### Screening crystals of four elements for a target effective electron mass

This search looks among 11 crystals of four elements for an effective electron mass of 0.37 mₑ within 0.02 mₑ. Candidates are taken one by one, and each is calculated with PBE in VASP. The following table collects the band gap of the candidates, as obtained in earlier calculations.

```json
[
  {"candidate": "AlGaSbAs (I2_12_12_1)", "band gap (eV)": 0.540},
  {"candidate": "Tl12Br8NF (P4/m)", "band gap (eV)": 1.040},
  {"candidate": "Zn4Te2SeS (R3m)", "band gap (eV)": 0.377},
  {"candidate": "Sb2As2Te5Se (Pm)", "band gap (eV)": 0.347},
  {"candidate": "Al6Ga2SbP7 (Cm)", "band gap (eV)": 0.586},
  {"candidate": "SnPbB2O6 (R-3)", "band gap (eV)": 3.144},
  {"candidate": "ZnCdSn2O4 (P4mm)", "band gap (eV)": 0.760},
  {"candidate": "SiGeSnS6 (Cc)", "band gap (eV)": 1.665},
  {"candidate": "Y2ZrCdO6 (P2_1/c)", "band gap (eV)": 2.026},
  {"candidate": "CaHfAl2O6 (R32)", "band gap (eV)": 3.860},
  {"candidate": "HfInN2F (P-6m2)", "band gap (eV)": 0.568}
]
```

We can use a trend from earlier results for crystals of four elements: those with a larger band gap mostly show a larger effective electron mass. The first candidate is Sb2As2Te5Se, and its effective electron mass comes out as 0.25 mₑ. This is too low, so we move to a crystal with a larger band gap: Tl12Br8NF, with 1.040 eV. It gives 0.37 mₑ. This crystal meets the target within the tolerance, and no further candidates need to be checked.